# Locating the share of Sr replaced by Pb at which BaSr3HF7 (Amm2) reaches a set density

The aim is to find the share of Sr replaced by Pb at which BaSr3HF7 (Amm2) has a density of 4.649 g/cm³, to within 0.200 g/cm³. Calculations use SevenNet-0 in SevenNet 0.13.0. The available runs cover 0, 33.3, 66.7 and 100 % and no other settings.

A first run at 0 % yields 4.179 g/cm³. Run one was made at the edge of the available settings. Its value was too low, which leaves settings on one side only. Setting 66.7 % comes next and gives 5.908 g/cm³. The straight line through the last two results meets the target at roughly 18 %. Running at the nearest setting, 33.3 %, gives 5.025 g/cm³. The search ends without a match. Settings 0 % and 33.3 % are neighbours, and their results enclose 4.649 g/cm³, yet both fall outside the tolerance. Closest is 33.3 % at 5.025 g/cm³. Linear interpolation puts the target near 18 %.